We search for the biaxial strain in the (001) plane at which the density of Ba2CaTi3O9 (P4/mmm) reaches 5.216 g/cm³ within 0.005 g/cm³, using PBE calculations in Quantum ESPRESSO 7.5. The available settings are limited to 0, +0.5, +1 and +1.5 %.

At 0 %, the first calculation yields 5.287 g/cm³. So far the result is too high. From physics, stretching a crystal usually lowers its density. This points to +0.5 %, and the run gives 5.253 g/cm³. A straight line through the last two runs reaches the target at about +1.04 %. The nearest available setting is +1 %, which gives 5.218 g/cm³. This satisfies the tolerance, and the search concludes.